**VS2 (single layer): setting the ionisation energy by adjusting the biaxial strain in its plane**

You wanted to know what biaxial strain in its plane brings the ionisation energy of VS2 (single layer) to 6.819 eV, give or take 0.008 eV. I ran HSE06 calculations in the unnamed plane-wave code to find out. I should mention that the crystal structures were relaxed beforehand with PBE, not with the method used here. The set-up only allows runs at 0, +1, +2 and +3 %, so I can't check any intermediate values.

To begin with I did a run at +1 % and got 6.749 eV. That is below the target. To see which way the value moves, a second run was needed, and at +2 % it gave 6.795 eV.

Since the value moved towards the target without reaching it, I carried on in the same direction to +3 %, which gave 6.835 eV. None of the available settings gets within the tolerance. The target of 6.819 eV sits between the results for +2 % and +3 %, adjacent settings, and the better of them is +3 % with 6.835 eV. A linear interpolation suggests the target would be reached at about +2.6 %.